**The volume per atom of MgAg6Cl8 (Fm-3m) as a function of biaxial strain in the (110) plane**

Calculations with PBEsol, done in Quantum ESPRESSO 7.5, are used to find the biaxial strain in the (110) plane at which the volume per atom of MgAg6Cl8 (Fm-3m) comes to 21.21 Å³, within a tolerance of 0.02 Å³. For reference, the available settings are -1.6, -0.8, 0, +0.8 and +1.6 %, and no others.

At +0.8 %, the first calculation yields 21.41 Å³. The current value is too high. From physics, stretching a crystal usually gives it more volume, so the search steps to 0 %. This gives 21.32 Å³. A straight line through the last two runs reaches the target at about -0.98 %. The nearest available setting is -0.8 %, which gives 21.22 Å³. The result meets the target within the tolerance, which ends the search after three runs.